# Searching among crystals that contain thallium for a target band gap

This search goes through 8 crystals that contain thallium looking for a band gap of 0.783 eV (tolerance 0.100 eV). Each candidate is calculated on its own, using MS2 in VASP. All geometries had been relaxed with PBEsol before this step. The mean atomic mass of each candidate is already known:

```
candidate  structure  mean atomic mass (u)
Tl3Co       P4_2/mnm                 168.0
Tl4C3           R-3m                 121.9
TlTcO4        I4_1/a                  60.9
Ca3TlN         Pm-3m                  67.7
NaTlO2          R-3m                  64.8
BaTlSiH         P3m1                  92.7
YTlBr4          Cmmm                 102.2
V2InTlO6          R3                  51.7
```

The choice is guided by earlier results for crystals that contain thallium, where a higher mean atomic mass mostly came with a smaller band gap. Starting with Ca3TlN: 0.000 eV. That falls short. Trying a lower mean atomic mass with V2InTlO6 (51.7 u) gives 2.567 eV. Going by a linear estimate, the target sits at a mean atomic mass of about 62.8 u. We ran TlTcO4 (60.9 u), the closest left, and got 2.233 eV. Too high, so we chose NaTlO2, with a higher mean atomic mass of 64.8 u. It gives 0.766 eV. This one fits 0.783 eV within the tolerance, so the search ends here after four runs.